Which of 12 crystals that contain lanthanum has a bulk modulus of 76.35 GPa, within 4.00 GPa? The bulk modulus is calculated for one candidate at a time with r2SCAN in the unnamed plane-wave code. From earlier calculations, the candidates have the following volumes per atom.

```
candidate   structure  volume per atom (Å³)
KLaHf2O6        Fm-3m                 13.88
LaIrGe         I4_1md                 22.71
LaP         rock salt                 27.98
LaY4N5           R-3m                 15.41
LaSc3N4          Cmmm                 13.21
LaTaSi2O8       I-4m2                 11.80
LaInCu2O4        C2/m                 15.90
La4Y2O9            R3                 15.49
LaGa3      Cu3Au type                 22.02
LaWO4            Cmmm                 14.45
LaIn2N3         P-3m1                 14.45
KLaZr2O6       P4/mmm                 14.11
```

Candidates are selected according to a trend among crystals that contain lanthanum: earlier results show that a larger volume per atom mostly goes with a lower bulk modulus.

The first candidate, LaSc3N4, gives a bulk modulus of 179.25 GPa.

Too high, so the search turns to a larger volume per atom, choosing LaIrGe (22.71 Å³), which gives 114.92 GPa.

The value is too high. LaP is calculated next, because its volume per atom of 27.98 Å³ is larger. The result is 76.25 GPa.

This meets the target of 76.35 GPa within the tolerance, so the crystal is the one looked for.